**Matching the change in volume per atom of HfTi2CN2 (Immm) to a target through the pressure**

We searched for the pressure that brings the change in volume per atom of HfTi2CN2 (Immm) to -1.5 % within 0.2 %, using PBE in VASP. We can run at 4, 8, 12 and 16 GPa and at no other setting.

First result: -5.4 %, at 16 GPa. Since the first run was already at an end of the range and came out too low, all remaining settings lie on one side. 12 GPa is next and gives -4.2 %. A linear estimate from the last two runs puts the target at about 3.0 GPa, so we run the closest setting, 4 GPa, and get -1.5 %. This lies close enough to the target of -1.5 %, and the search is complete after three runs.

The runs described above, in sequence:

\begin{tabular}{lr}
\hline
pressure (GPa) & change in volume (\%) \\
\hline
16 & -5.4 \\
12 & -4.2 \\
4 & -1.5 \\
\hline
\end{tabular}